The task is to find, among 10 crystals that contain antimony, one with a bulk modulus of 54.9 GPa ± 0.8 GPa. Candidates are calculated one after another with PET-OMat-S in UPET. The table below summarises the volume per atom for each candidate, taken from earlier calculations.

| candidate | structure | volume per atom (Å³) |
|---|---|---|
| NaCdSb | P4/nmm | 28.44 |
| SrCuSb | half-Heusler | 26.21 |
| AlGa2InSb4 | Pm | 31.70 |
| AlGa3Sb2P6 | P1 | 22.24 |
| Ga2SbAs | Pmn2_1 | 26.78 |
| AlGa3SbAs3 | Pm | 25.31 |
| In6SbAs4P | P3m1 | 30.21 |
| ScGeSbS4 | Cmme | 22.22 |
| Mg6SbPN2 | P4/mmm | 15.73 |
| AlGa3SbAsP2 | Pmm2 | 23.63 |

A guide for the search comes from earlier results for crystals that contain antimony. Within this group, a larger volume per atom mostly goes with a lower bulk modulus.

We start with NaCdSb. Its bulk modulus comes out as 24.8 GPa. The value is too low. We move to a smaller volume per atom and take ScGeSbS4 (22.22 Å³), which gives 62.1 GPa. The straight line through the two latest results reaches the target at a volume per atom near 23.42 Å³, so AlGa3SbAsP2, at 23.63 Å³ the nearest remaining choice, is calculated next. It gives 62.5 GPa. This runs against the rule of thumb: the result for AlGa3SbAsP2 lies further from the target. The volume per atom is therefore not the only thing that matters, and the search proceeds. Because the last result exceeds the target, SrCuSb is taken next for its larger volume per atom of 26.21 Å³. Its result is 45.8 GPa. From the last two points, a straight line suggests a volume per atom of about 24.80 Å³. Among those left, AlGa3SbAs3 is closest at 25.31 Å³. Its result is 55.2 GPa. The deviation is within the tolerance. The crystal sought has therefore been found after five runs.